For MgZn2Ag (Heusler), we searched for the pressure at which the minimum optical phonon frequency equals 154.61 cm⁻¹ to within 2.00 cm⁻¹, using PET-MAD-S 1.6 as implemented in UPET 0.3.1. Only the settings 0, 4, 8 and 12 GPa are accessible in these calculations.

We started at 0 GPa, which gives 117.04 cm⁻¹.

Because the first run was made at an extreme setting and its value came out too low, the search can move in one direction only. With 4 GPa, the result is 131.42 cm⁻¹.

The linear estimate based on the last two runs is about 10.5 GPa. At 12 GPa, the nearest setting available, the result is 154.31 cm⁻¹.

This is within the tolerance of the target, and the search ends here.